Selecting from crystals that contain yttrium by volume per atom

Target: a volume per atom of 11.58 Å³ within 0.50 Å³, among 15 crystals that contain yttrium. Each candidate is calculated in turn with PBEsol in the unnamed code.

Already known mean atomic mass per candidate:

```
candidate          mean atomic mass (u)
YNbO4 (P2/c)                      40.97
YSc2In2N5 (P1)                    47.85
Y3Si5N9O (Pbcm)                   30.51
Y4CdAgHg2 (R-3m)                 122.14
La3YO6 (P3m1)                     60.16
YAl3In2N6 (P3m1)                  40.29
YAlO3 (Pnma)                      32.78
YTa3Mn3Ge6 (P6mm)                 94.80
CsYO2 (P6_3/mmc)                  63.45
YScGa2SbN5 (Imm2)                 46.51
Lu2Y2O (P4/mmm)                  108.75
Y7ScO12 (Pm)                      42.96
La2YCu3O6 (C2/m)                  54.45
YCu3S3 (R-3)                      53.67
Ho3YN4 (Pm-3m)                    79.97
```

In earlier results for crystals that contain yttrium, mean atomic masses and volumes per atom mostly rise together: a higher mean atomic mass usually means a larger volume per atom. This guides the choice.

1. The first candidate, YCu3S3, gives 16.84 Å³.
2. The result is too high, which points to a lower mean atomic mass. The next candidate is therefore Y3Si5N9O, with a mean atomic mass of 30.51 u, and it gives 11.83 Å³.

This crystal is the one looked for, and the search ends here.